## Step by step: reaching a chosen ionisation energy in BaBr2 (Pnma) by changing the thickness of a film with (001) faces

Our question is simple to state: what thickness of a film with (001) faces brings the ionisation energy of BaBr2 (Pnma) to 6.852 eV, to within 0.060 eV? Calculations with r2SCAN in GPAW 26.7.0 will tell us. Runs are available at 4.9, 9.9, 14.8 and 19.7 Å and at no other settings.

Starting at 19.7 Å, the calculation returns 6.513 eV. The value from the first run, made at the end of the range, is too low. The remaining settings all lie on one side, so 14.8 Å comes next. It yields 6.593 eV. That was a step the right way but too small. Going on to 9.9 Å gives 6.865 eV. That is within the tolerance, and no further runs are needed.